This search goes through 11 crystals of space group P3m1 to find one whose band gap is 0.996 eV, within 0.040 eV. Candidates are run one at a time with LDA in Quantum ESPRESSO.

We start from the formation energy of the candidates, taken from earlier calculations and collected in the table below.

```
candidate  formation energy (eV/atom)
TaNbC                           -0.59
B3SbAsP                          0.08
Ga3SbAsP                        -0.23
Al2InAsP4                       -0.21
Zn2CdSe3                        -0.59
Mg6SeS5                         -1.47
ZnCdHgS3                        -0.57
Al3SbAsP                        -0.35
Ga7InN8                         -0.68
Al4GaInP6                       -0.49
GaB2PN2                         -0.61
```

For crystals of space group P3m1, earlier results suggest that the band gap is mostly smaller when the formation energy is higher. The choice of candidates follows this trend. The search begins with GaB2PN2, whose band gap is 0.580 eV. The result is below the target. We move to a crystal with a lower formation energy, Ga7InN8 at -0.68 eV/atom, and obtain 0.972 eV. This crystal therefore meets the target of 0.996 eV, and the search is complete after two runs.